**Finding the strain along [010] under uniaxial stress that gives TaNbMo3 (Cm) the wanted density**

Goal: the strain along [010] under uniaxial stress that brings the density of TaNbMo3 (Cm) to 11.31 g/cm³, within 0.01 g/cm³. Each run is a calculation with rev-vdW-DF2 in CP2K. The setup allows runs at -2, -1, 0, +1 and +2 %, with no settings in between or beyond these.

The first run, at 0 %, gives 11.36 g/cm³. The value so far is too high. Since stretching a crystal usually lowers its density, the next run moves to +1 %, which gives 11.31 g/cm³. That is close enough to the target of 11.31 g/cm³, and the search stops after two runs.